## Matching a wanted maximum zone-centre phonon frequency without LO shift within crystals that contain iodine

I looked for a crystal among 11 crystals that contain iodine whose maximum zone-centre phonon frequency without LO shift is 268 cm⁻¹ to within 9 cm⁻¹, computing one at a time with PBE+D3(BJ) in the unnamed code.

The volume per atom of every candidate is already known from previous calculations:

```
candidate	structure	volume per atom (Å³)
Au2IF	Amm2	21.3
SbI3	R-3	40.4
Ta3SeI7	P6_3mc	30.0
CdPbI4	P3m1	38.4
AgBiAsI	R3m	27.5
KYI2F2	R3m	27.2
Bi2SI2O	P-4m2	26.7
NbPI	P-6m2	21.8
Cd2AsI	P3m1	33.2
WPI	P6_3mc	20.0
SrPbPI	Pmm2	43.2
```

Among crystals that contain iodine, those with a larger volume per atom have mostly had a lower maximum zone-centre phonon frequency without LO shift in earlier results. That guides which candidate to try. Starting with KYI2F2: 500 cm⁻¹. Above the target. A larger volume per atom is tried with SrPbPI (43.2 Å³), which gives 273 cm⁻¹. That is the one, so no further candidates need to be checked.